This section follows a search for the strain along [1-100] under uniaxial stress at which the uniaxial stress of TaSn4S10 (P-3m1) equals 0.782 GPa within 0.200 GPa, using rVV10 in the unnamed code. The calculations can only be run at the following settings: -1.6, -0.8, +0.8 and +1.6 %.

The first run, at -0.8 %, gives -0.898 GPa. Our current result is too low. We know from physics that more stretching needs more tensile stress. This points to +1.6 % as the next setting, and the calculation gives 1.734 GPa. From a straight line through the two latest points, the target should lie near +0.73 %. The closest setting available, +0.8 %, yields 0.886 GPa. The search ends here after three runs. At +0.8 % the value is 0.886 GPa, which meets the target.